Search for a target density among crystals that contain tungsten

Which of 10 crystals that contain tungsten comes to a density of 13.464 g/cm³, within 0.300 g/cm³, was determined through successive PBEsol calculations in the unnamed code, one candidate per run. The candidates are listed below together with their known mean atomic masses.

| candidate | structure | mean atomic mass (u) |
|---|---|---|
| Ta2CrWN2 | P4mm | 104.29 |
| ZrHf3WMoN6 | R3 | 82.54 |
| TiTa2W | Heusler | 148.40 |
| Ba2CaWO6 | I4/m | 59.46 |
| ZrVW2N2 | Amm2 | 89.64 |
| VWCO | R3m | 65.70 |
| WP2 | P-6m2 | 81.93 |
| Ta2WN3 | P-62m | 97.96 |
| W2SiB | P-6m2 | 101.64 |
| Co3W | Cu3Au type | 90.16 |

Earlier results for crystals that contain tungsten show that those with a higher mean atomic mass mostly have a higher density, and this trend guided the choice.

1. The initial candidate, Ta2WN3, has a calculated density of 14.710 g/cm³.
2. The result lies above the target, and the search moves to a lower mean atomic mass. For ZrVW2N2 (89.64 u) the calculation yields 11.887 g/cm³.
3. From the last two results, a linear estimate points to a mean atomic mass of about 94.29 u. Among the crystals not yet calculated, Co3W lies nearest, at 90.16 u, and gives 13.380 g/cm³.

This crystal is therefore the one that was sought, and the search ended there.